Runs with PET-OMat-S in UPET determine at which biaxial strain in its plane the mean nearest-neighbour distance of WTeSe (single layer) comes to 2.6301 Å, within 0.0010 Å. The available settings are limited to 0, +1, +2 and +3 %.

The run at +2 % comes first and gives 2.6347 Å. The value so far is too high. Since stretching a crystal usually moves its atoms apart, the next setting is 0 %, which gives 2.6204 Å. Fitting a straight line to the last two runs puts the target near +1.4 %. At +1 %, the nearest available setting, the result is 2.6274 Å. None of the available settings meets the target. The results for +1 % and +2 %, which are neighbours, enclose 2.6301 Å but both lie outside the tolerance. Of the two, +1 % is closer, with 2.6274 Å. Linear interpolation gives an estimate of about +1.4 %.